## Tuning the minimum direct gap of Al3GaInP5 (R3m) by biaxial strain in the (0001) plane

This search determines the biaxial strain in the (0001) plane that brings the minimum direct gap of Al3GaInP5 (R3m) to 1.44 eV, within 0.02 eV. Calculations use SCAN and are performed in VASP 6.6.1. Runs are available only at the following settings: 0, +1.2, +2.4 and +3.6 %.

At 0 %, the calculated value is 1.70 eV. The initial run, at the outermost available setting, gave a value that is too high. One side of the range is left. +2.4 % is tried next and yields 1.45 eV. This is within the tolerance, and the search ends.